The target is a shear modulus of 30.1 GPa within 0.4 GPa. Candidates are 10 crystals that contain arsenic, calculated successively with PET-OMAD-S+D3(BJ) in UPET.

From earlier calculations, the candidates have the following volumes per atom:

```
candidate,structure,volume per atom (Å³)
Ga6SbAsP4,Cm,21.1
Al2SbAs,P-4m2,25.1
ZrRhAs,half-Heusler,17.8
AlGa2As2P,P3m1,21.3
Ga4In4As3P5,Amm2,22.9
Al5SbAs2P2,I-4m2,22.3
Al4AsP3,P-43m,20.5
Al2In4B2Sb3As5,C2,23.9
AlBAsN,P-6m2,14.7
Ca3Ag3Sb2As,P-62m,21.6
```

Earlier results show that crystals that contain arsenic with a larger volume per atom mostly have a lower shear modulus. The selection follows this trend.

1. We start with Ga6SbAsP4, whose shear modulus comes out as 42.4 GPa.
2. The result exceeds the target. Next is Al2In4B2Sb3As5, with a larger volume per atom of 23.9 Å³, which yields 30.0 GPa.

Al2In4B2Sb3As5 meets the target with 30.0 GPa, after two runs.